Here I determine, with PBEsol calculations in Quantum ESPRESSO 7.5, the strain along [0001] under uniaxial stress at which Li2TaNbO6 (R-3) has a volume per atom of 10.552 Å³ within 0.007 Å³. I can give results for -3.6, -2.4, -1.2 and 0 % only, since these are the settings at which runs are possible.

The first run, at −3.6 %, gives 10.421 Å³. So far the result is too low, and stretching a crystal usually gives it more volume. I therefore tried −2.4 % next and got 10.465 Å³. From a straight line through the last two points, the target should lie at about 0.0 %. The closest setting I can use is 0 %, and it gives 10.555 Å³. This is within the tolerance, so I stopped after three runs.